Target lattice parameter a for Ga4AsP3 (Amm2): scan of pressure

Which pressure gives Ga4AsP3 (Amm2) a lattice parameter a of 3.87 Å within 0.01 Å? Runs with r2SCAN in the unnamed plane-wave code answer this. Only the settings 0, 1.5, 3 and 6 GPa are available for runs.

At 3 GPa the value is 3.85 Å.

It is known that pressure usually shortens the lattice parameters. With the value too low, this favours 1.5 GPa, which gives 3.87 Å. That matches 3.87 Å within tolerance, and the search stops here, after two runs.